Goal: an effective electron mass of 0.16 mₑ ± 0.01 mₑ among 12 crystals that contain sulfur. Candidates are calculated one by one (LDA, GPAW). The geometries come from an earlier relaxation with r2SCAN.

Earlier calculations give the band gap of each candidate:

```
candidate        structure  band gap (eV)
Mg3Zn3SeS5            P3m1            1.6
Zn4Be2Cd3Hg3S12         Cm            0.6
Ge3Sb2Te3SeS2           Cm            0.4
Zn3HgSe2S2            Pmm2            0.5
Mg2Cd4Se3S3           P3m1            0.8
Na2H6SeSO10             P1            4.0
Be3Cd3SeS5            P3m1            1.4
ZnCd2SeS2             Imm2            0.8
Y2CdS4              spinel            0.9
Ge3Sb2Te3Se2S           Cm            0.4
GaInTeS2                Cc            1.5
CdPbS2               P-4m2            0.9
```

The choice is guided by earlier results for crystals that contain sulfur: a larger band gap mostly means a larger effective electron mass.

1. For GaInTeS2, tried first, the effective electron mass comes out at 0.21 mₑ.
2. Too high. Next is Be3Cd3SeS5, whose band gap is smaller (1.4 eV). Result: 0.21 mₑ.
3. The result is too high. CdPbS2, with the smaller band gap of 0.9 eV, follows and gives 0.35 mₑ.
4. CdPbS2 moves away from the target, so band gap is not the only factor. Continuing. To come down, the search turns to a smaller band gap: Ge3Sb2Te3SeS2 (band gap 0.4 eV) yields 0.16 mₑ.

This crystal is therefore the answer, found after four runs.